Searching crystals that contain oxygen for a chosen band gap

Which of 15 crystals that contain oxygen has a band gap of 7.940 eV, within 0.200 eV? We calculate the band gap one candidate at a time with SCAN in GPAW. Before these calculations, r2SCAN relaxes the crystal structures.

The table below lists the known mean atomic mass of each candidate.

| candidate | mean atomic mass (u) |
|---|---|
| Sr2ZrSnO6 (Fm-3m) | 48 |
| BaZr2PbO6 (Amm2) | 62 |
| InCuO (P4_222) | 65 |
| MgGe3O7 (C2) | 32 |
| SiPbO4 (I4_1md) | 50 |
| LaYAl2O6 (P-3m1) | 38 |
| ZnO (wurtzite) | 41 |
| LiHf2AlO6 (Pmm2) | 49 |
| SnPbO3 (cubic perovskite) | 75 |
| ScNbPb2O6 (Amm2) | 65 |
| BeO (P4_2/mnm) | 13 |
| WSnO5 (I4mm) | 55 |
| YTaSiGeO8 (I-4m2) | 42 |
| PbZrO3 (cubic perovskite) | 69 |
| CaCO3 (R-3c) | 20 |

To choose candidates, we use a trend from earlier results: among crystals that contain oxygen, a higher mean atomic mass mostly comes with a smaller band gap.

First we compute ScNbPb2O6 and find a band gap of 3.156 eV. The value lies below the target, so the next candidate has a lower mean atomic mass: CaCO3 at 20 u, giving 5.753 eV. Too low, so we turn to a lower mean atomic mass and pick BeO (13 u). The result is 8.014 eV. The result satisfies the target 7.940 eV, so the search ends here. It takes three runs.